## A target mean nearest-neighbour distance among crystals that contain zinc

This search asks which of 11 crystals that contain zinc reaches a mean nearest-neighbour distance of 2.947 Å, within 0.030 Å. We use SevenNet-l3i5 in SevenNet and calculate one candidate at a time. To guide the search, we can use the mean atomic mass of each candidate, which is already known and given in the table.

<table>
<tr><th>candidate</th><th>structure</th><th>mean atomic mass (u)</th></tr>
<tr><td>ZnRh2O4</td><td>spinel</td><td>47.89</td></tr>
<tr><td>Mg2Zn2Si4P5N3</td><td>P1</td><td>30.54</td></tr>
<tr><td>VZn4AlO8</td><td>P2/m</td><td>33.39</td></tr>
<tr><td>ZnIn2SiO6</td><td>R-3</td><td>41.91</td></tr>
<tr><td>Mg2ZnCdO4</td><td>P4/mmm</td><td>36.30</td></tr>
<tr><td>ZnCdTe2</td><td>R-3m</td><td>108.25</td></tr>
<tr><td>ZnPt3</td><td>Cu3Au type</td><td>162.66</td></tr>
<tr><td>MgZnTe2</td><td>Cmmm</td><td>86.22</td></tr>
<tr><td>ZnAl2Ga2Pt</td><td>R3m</td><td>75.64</td></tr>
<tr><td>MgZn3Se2S2</td><td>R3m</td><td>55.31</td></tr>
<tr><td>Zn3BeSeS3</td><td>R3m</td><td>47.54</td></tr>
</table>

Among crystals that contain zinc, earlier results show that the mean nearest-neighbour distance is mostly larger when the mean atomic mass is higher. This guided which candidate we tried. Our first choice is Zn3BeSeS3, with a calculated mean nearest-neighbour distance of 2.305 Å. That is too low. The next candidate should have a higher mean atomic mass, so we choose ZnCdTe2, with 108.25 u, and obtain 2.940 Å. So this is the crystal that was sought, and the search ends at this point.